We calculate the electron affinity of 8 films with (110) faces one by one with PBE+D3(BJ) in VASP until one lands within 0.030 eV of 4.087 eV. We relax all structures with PBE before these calculations.

Earlier calculations give the band gap of each candidate, as listed below.

```json
[
  {"candidate": "LaSO(110)", "crystal structure": "Cmce", "film": "5.4 Å", "band gap (eV)": 2.140},
  {"candidate": "NaAgO(110)", "crystal structure": "half-Heusler", "film": "4.0 Å", "band gap (eV)": 0.713},
  {"candidate": "Si4SeO7(110)", "crystal structure": "–", "film": "12 Å, Se at the surface", "band gap (eV)": 2.669},
  {"candidate": "Na2LiGaAs2(110)", "crystal structure": "Cmce", "film": "13.9 Å", "band gap (eV)": 0.709},
  {"candidate": "KAg3Se2(110)", "crystal structure": "C2/m", "film": "12.7 Å", "band gap (eV)": 1.510},
  {"candidate": "Ge5Sn5H4(110)", "crystal structure": "–", "film": "11 Å, H-capped, H at the surface", "band gap (eV)": 0.329},
  {"candidate": "GaAs(110)", "crystal structure": "zinc blende", "film": "18.3 Å", "band gap (eV)": 0.617},
  {"candidate": "GaSb(110)", "crystal structure": "zinc blende", "film": "13.2 Å", "band gap (eV)": 0.390}
]
```

Earlier results for films with (110) faces show that a larger band gap mostly goes with a smaller electron affinity. This guides the choice of the next candidate.

The search begins with GaAs(110). Its electron affinity comes out at 4.266 eV. To bring the value down, we pick a crystal with a larger band gap, NaAgO(110) at 0.713 eV. It gives 4.081 eV. This crystal fits the target of 4.087 eV, and the search stops here.